Using PET-MAD-S 1.6 in UPET 0.3.1, we search for the pressure at which the lattice parameter c of PbAs2S4 (Pnma) lies within 0.05 Å of 18.26 Å. Runs are available only at 0, 1.5, 3 and 6 GPa, and no intermediate settings may be used.

Our first run is made at 0 GPa, and it gives 18.85 Å.
So far the value is too high. Since pressure usually shortens the lattice parameters, the next setting should lie on the side that corrects this, and we therefore try 3 GPa, which gives 18.27 Å.
The result is within the tolerance of the target, so we stop here, having made two runs.